At what share of Ca replaced by Hf does the lattice parameter a of Ca2CdGe (Fmmm) reach 7.94 Å, to within 0.01 Å? We answer this with calculations using PET-OMAD-S in UPET 0.3.1. Runs are available at 0, 6.25, 12.5 and 25 % only, so the answer must be sought among these settings.

A first calculation at 25 % yields 7.85 Å. With the first run made at a limit of the range and its value too low, settings on only one side are left for consideration. 12.5 % is selected next. The result is 7.87 Å. We moved in the right direction but fell short, and the next run is therefore at 6.25 %. It yields 7.90 Å. The last step went the right way but not far enough, so we go further, to 0 %. This gives 7.94 Å. The value is now close enough to 7.94 Å, and no further runs are needed.